Picking a crystal by its elastic constant C12: a look at crystals that contain cadmium

Which of 11 crystals that contain cadmium has an elastic constant C12 of 45 GPa, within 5 GPa? To find out, we calculate the elastic constant C12 with MACE-MPA-0 in MACE, one candidate at a time.

Earlier calculations already give the mean nearest-neighbour distance of each candidate, as listed below.

| candidate | structure | mean nearest-neighbour distance (Å) |
|---|---|---|
| Mg3CdO4 | P-4m2 | 2.0224 |
| Ti2MnCdO6 | R3 | 1.9514 |
| Ca2CdHgS4 | P3m1 | 2.6373 |
| Ba2CdOsC6 | Fm-3m | 2.2724 |
| CdZnS2 | R3m | 2.4100 |
| Cd6Sb3As | R-3m | 2.8366 |
| Sc4ZnCdO8 | F-43m | 2.0971 |
| Mn2CdSiO6 | P-3m1 | 1.9230 |
| SrCd2Sb2 | P-3m1 | 3.0136 |
| Zn4Cd3HgSe8 | R3m | 2.5424 |
| ThCdIr | P-62m | 2.9035 |

Previous results give us a rule of thumb for crystals that contain cadmium. When their mean nearest-neighbour distance is larger, their elastic constant C12 is mostly lower, and this guides the choice.

First up is Ti2MnCdO6, and its elastic constant C12 is 145 GPa. The value lies above the target. A crystal with a larger mean nearest-neighbour distance should help, so Cd6Sb3As (2.8366 Å) is next, giving 30 GPa. A linear estimate from the last two results points to a mean nearest-neighbour distance near 2.7211 Å. Of those still untested, Ca2CdHgS4 is closest at 2.6373 Å, and it comes out at 35 GPa. On a straight line through the last two results, the target falls at a mean nearest-neighbour distance of about 2.2387 Å. So we try Ba2CdOsC6, the closest one left at 2.2724 Å, and get 53 GPa. The last two results, joined by a straight line, reach the target at a mean nearest-neighbour distance of about 2.4346 Å. Among the remaining crystals, CdZnS2 is nearest with 2.4100 Å, giving 40 GPa. This crystal fits the target of 45 GPa, and the search ends here.